Which of 11 crystals that contain lead has an effective hole mass of 0.313 mₑ, within 0.070 mₑ? We calculate the effective hole mass for one candidate at a time with LDA in GPAW 26.7.0. A relaxation with PBE precedes these calculations and supplies the crystal structures. The following table lists the minimum direct gap for each candidate, taken from earlier calculations.

```
candidate    structure  minimum direct gap (eV)
MgPbTeSe          P3m1                      1.8
SrPb2Cl6        I4/mmm                      1.7
ZnPb3Se3S          R3m                      1.3
TaPb2BiO6         Amm2                      1.9
Zr2SnPbO6         Pmm2                      1.8
CdPb2Cl6        I4/mmm                      2.1
BaZn4Pb7S12         Pm                      1.4
PbClF           P4/nmm                      3.2
Li4PbSe2I2      P4/mmm                      0.8
Pb6TeSe4S        P-6m2                      0.8
ZnPb2Cl6        I4/mmm                      2.5
```

The search draws on earlier results for crystals that contain lead, which show that a larger minimum direct gap mostly comes with a larger effective hole mass. For the first candidate, CdPb2Cl6, the calculation yields an effective hole mass of 2.017 mₑ. To bring the result down toward the target, we choose a smaller minimum direct gap: Pb6TeSe4S with 0.8 eV, giving 0.357 mₑ. That identifies the crystal in question, which ends the search after two runs.